The target is a density of 11.486 g/cm³ for Cu4Au3PdSn4 (Amm2), with an accepted deviation of 0.006 g/cm³. The required strain along [100] under uniaxial stress is found from a series of PBEsol calculations in VASP. No setting other than -2.25, -1.5, -0.75 and 0 % can be used in a run.

Starting at 0 %, the first result is 11.377 g/cm³.

The value obtained so far is too low. Since stretching a crystal usually lowers its density, the next run is made with −1.5 %, which gives 11.451 g/cm³.

A linear estimate places the target at about −2.21 %. Since −2.25 % is the nearest setting available, the next run is made there, with a result of 11.488 g/cm³.

This result is accepted as within the tolerance, and the search is concluded.

For reference, all runs are tabulated below in order of execution.

\begin{tabular}{lr}
\hline
strain (\%) & density (g/cm³) \\
\hline
0 & 11.377 \\
-1.5 & 11.451 \\
-2.25 & 11.488 \\
\hline
\end{tabular}